One candidate at a time, the work function of 12 films that contain sulfur is calculated with PBEsol in VASP until one lies within 0.07 eV of 4.19 eV.

From earlier calculations, the mean nearest-neighbour distances of the candidates are as follows.

```
candidate,crystal structure,film,mean nearest-neighbour distance (Å)
OsSbS(001),P2_1/c,11.6 Å,2.38
PdSeS(010),P2_1/c,11.5 Å,2.26
MgNi4S6(0001),R-3,16.0 Å,2.26
Pd4S(001),P-42_1c,11.1 Å,2.30
RhWS2O2(010),Cmmm,16.0 Å,2.11
RuSbS(001),P2_1/c,11.5 Å,2.37
NaCrS2(11-20),R-3m,3.5 Å,2.39
V2Te2S(11-20),P-6m2,5.6 Å,2.38
MgMnS2(001),–,"10 Å, Mn at the surface",2.50
SnS(110),rock salt,10.1 Å,2.74
Sc2S2O(0001),–,"7 Å, S at the surface",2.32
Ru5S2O8(100),–,"11 Å, S at the surface",1.96
```

For films that contain sulfur, earlier results point to a link: a larger mean nearest-neighbour distance usually comes with a smaller work function. The search uses this as a guide.

The search opens with RuSbS(001), which gives 4.67 eV.

The value lies above the target, so the search turns to a larger mean nearest-neighbour distance and takes MgMnS2(001), at 2.50 Å. This gives 4.20 eV.

Its value matches the target of 4.19 eV within the tolerance, so the search ends here.